### A search through crystals that contain calcium for a wanted value of maximum zone-centre phonon frequency without LO shift

Which of 13 crystals that contain calcium has a maximum zone-centre phonon frequency without LO shift of 242.28 cm⁻¹, within 20.00 cm⁻¹? The maximum zone-centre phonon frequency without LO shift is calculated with MACE-MPA-0 in MACE, one candidate at a time.

From earlier calculations we already know the bulk modulus of every candidate. These values are collected in the following table.

```
candidate   structure  bulk modulus (GPa)
CaZn3O4          P3m1              105.57
CaY2CrO6          R-3              106.92
SrCaO2          P-3m1               94.07
Ca3SbN          Pm-3m               59.35
CaIn2Se4        I-42m               24.09
Ca3ZnO4          Cmmm              110.55
CaTiCd4Sb4       P2/m               42.87
Ca3PbO          Pm-3m               53.48
Ca3Li3CdPb       R-3m               22.07
CaBiAsO6         P312              102.39
CaMnSnO4         Imma              120.94
CaZrTa2O8          C2              153.57
Ca2Bi2O5       P2_1/c               44.69
```

Earlier calculations on crystals that contain calcium show that the maximum zone-centre phonon frequency without LO shift mostly increases with the bulk modulus. This rule, which we apply only to crystals that contain calcium, guides the choice.

1. For the first candidate, CaIn2Se4, we obtain a maximum zone-centre phonon frequency without LO shift of 198.55 cm⁻¹.
2. The result is below the target. The next candidate should have a higher bulk modulus, so we take CaTiCd4Sb4 (42.87 GPa) and obtain 151.49 cm⁻¹.
3. This goes against our rule of thumb: CaTiCd4Sb4 lies further from the target. Clearly the bulk modulus does not decide everything, and the search goes on. We are below the target, so we move to Ca3SbN, with a higher bulk modulus of 59.35 GPa. Its result is 291.07 cm⁻¹.
4. Drawing a straight line through the last two points, we expect the target near a bulk modulus of 53.59 GPa. The closest remaining candidate is Ca3PbO, at 53.48 GPa, which yields 250.30 cm⁻¹.

Since this crystal meets the target, the search is finished after four runs.